The mean nearest-neighbour distance of Ga2InSbAs2 (P3m1) as a function of biaxial strain in the (10-10) plane

Using LDA in VASP, I searched for the biaxial strain in the (10-10) plane that brings the mean nearest-neighbour distance of Ga2InSbAs2 (P3m1) to 2.5215 Å, within 0.0010 Å. The available settings are -1, 0, +1 and +2 %. No runs are possible between or beyond these values.

I began with a run at +1 % and got 2.5148 Å. The current value is too low. Stretching a crystal usually moves its atoms apart, so I chose +2 % as the next setting. It gave 2.5212 Å. Since this lies within the tolerance, no further runs were needed. The search took two runs in total.